From a set of 9 films with (11-20) faces, a crystal with a surface energy of 1.63 J/m² is sought, with a tolerance of 0.04 J/m². The surface energy is computed for one candidate at a time using MACE-MPA-0+D3(BJ) in MACE 0.3.16.

Earlier calculations provide the mean nearest-neighbour distance for every candidate, as summarised in the following table.

| candidate | crystal structure | film | mean nearest-neighbour distance (Å) |
|---|---|---|---|
| LaLuO3(11-20) | P3m1 | 5.6 Å | 2.1736 |
| CdHgSeS(11-20) | R3m | 4.2 Å | 2.5301 |
| Al2SbP(11-20) | P3m1 | 6.1 Å | 2.4078 |
| AlInCdO4(11-20) | R3m | 5.0 Å | 1.9570 |
| MgS2(11-20) | R-3m | 3.9 Å | 2.2363 |
| GaInS3(11-20) | R3c | 6.4 Å | 2.3212 |
| Al2CO(11-20) | P-6m2 | 3.5 Å | 1.9187 |
| InSb(11-20) | wurtzite | 7.0 Å | 2.8138 |
| MgZn3O4(11-20) | P3m1 | 4.9 Å | 1.9251 |

Among films with (11-20) faces, a larger mean nearest-neighbour distance has mostly been found together with a lower surface energy in earlier results, and the search is directed accordingly. For LaLuO3(11-20), the first crystal considered, the calculation gives 1.45 J/m². Since the result falls short of the target, the next candidate should have a smaller mean nearest-neighbour distance. MgZn3O4(11-20), at 1.9251 Å, is selected and yields 1.38 J/m². The outcome for MgZn3O4(11-20) runs against the rule of thumb, as it moves away from the target. The mean nearest-neighbour distance is therefore not a complete guide, and further candidates are considered. Being below the target, this result points to a crystal with a smaller mean nearest-neighbour distance. Al2CO(11-20), whose mean nearest-neighbour distance is 1.9187 Å, gives 1.63 J/m². The value agrees with the target of 1.63 J/m² within the tolerance, so this crystal is the one being looked for.